## A crystal with a set lattice thermal conductivity at 300 K, sought among crystals that contain sodium

Among 9 crystals that contain sodium, one with a lattice thermal conductivity at 300 K of 4.27 W/(m K), within 0.80 W/(m K), is to be found. Candidates are calculated one at a time with PET-MAD-S 1.6+D3(BJ) in UPET. Known in advance for all candidates is the mean atomic mass, given in the following table.

| candidate | mean atomic mass (u) |
|---|---|
| NaCoO2 (R-3m) | 28.48 |
| Na2Se (antifluorite) | 41.65 |
| NaLi2Sb (Heusler) | 39.66 |
| Na8Se3S (Pm-3m) | 37.74 |
| Na4SeS (Pmmn) | 33.83 |
| NaF (rock salt) | 20.99 |
| NaZnAs (P4/nmm) | 54.43 |
| Na8SeS3 (Pm-3m) | 29.92 |
| Na2S (antifluorite) | 26.01 |

Among crystals that contain sodium, a higher mean atomic mass has mostly gone with a lower lattice thermal conductivity at 300 K in earlier results. The choice is guided by this.

The first candidate is Na2S, with a lattice thermal conductivity at 300 K of 9.22 W/(m K).

Too high. Next comes Na8SeS3, whose mean atomic mass is higher (29.92 u). Result: 5.29 W/(m K).

Since the last value exceeds the target, a candidate with a higher mean atomic mass is chosen. Na8Se3S (37.74 u) gives 4.38 W/(m K).

The crystal sought has been found.